## The share of Te replaced by Se required for a set transverse speed of sound in MgZnCd2Te4 (I-4)

The task is to determine the share of Te replaced by Se that brings the transverse speed of sound of MgZnCd2Te4 (I-4) to 1.88 km/s, allowing a deviation of 0.01 km/s. Each run is a PBEsol calculation in the unnamed plane-wave code. Consider only 0, 25, 50, 75 and 100 %, since runs at any other setting are not possible here.

The run at 75 % returns 1.82 km/s. The first value lies below the target. A second run at 100 % is needed to find the direction, and it yields 1.88 km/s. Since this agrees with the target 1.88 km/s within the tolerance, the search stops here.